Aim: among 10 crystals of space group I-42m, find one with a band gap of 0.9 eV, within 0.1 eV. Candidates are calculated one by one with AM05 in SIESTA 5.4.2. Relaxation of the structures was done first, with PBE. Below are the candidates and their already known mean atomic mass.

| candidate | mean atomic mass (u) |
|---|---|
| LaLuAl2O6 | 46.4 |
| Al2GaBN4 | 23.8 |
| LaAl2BiO6 | 49.8 |
| LaYAl2O6 | 37.8 |
| HfTi3S8 | 48.2 |
| Zr3HfS8 | 59.1 |
| HfSn3S8 | 65.9 |
| TiAl2PbO6 | 40.5 |
| LaScAl2O6 | 33.4 |
| HfNb3S8 | 59.5 |

Earlier results for crystals of space group I-42m show that those with a higher mean atomic mass mostly have a smaller band gap. This guides the choice here, though the rule is drawn from crystals of space group I-42m only. Starting with LaScAl2O6, the result is 3.1 eV. Too high. The next candidate should have a higher mean atomic mass, so LaAl2BiO6 (49.8 u) is tried. It gives 2.5 eV. That is too high, so next comes a crystal with a higher mean atomic mass: HfSn3S8, at 65.9 u. It gives 0.0 eV. A straight line through the last two results puts the target at a mean atomic mass of about 60.1 u. Of those left, HfNb3S8 comes nearest (59.5 u) and gives 0.0 eV. That is too low, so next comes a crystal with a lower mean atomic mass: Zr3HfS8, at 59.1 u. It gives 0.8 eV. Having found the crystal that meets the target, the search stops after five runs.